Target for GaN (wurtzite): minimum direct gap of 3.51 eV, tolerance 0.01 eV. The setting varied is shear strain between [0001] and [1-100]. Calculations use DD-r2SCANH in VASP 6.6.1. Before this step, each structure was relaxed with r2SCAN. The available settings are 0, +1.5, +3 and +4.5 %, and no others can be run.

The starting run, at 0 %, yields 3.55 eV. Too high on the first run, which already used an extreme setting. The search can only continue on the opposite side. +1.5 % gives 3.51 eV. The target is met within tolerance after two runs. No further runs.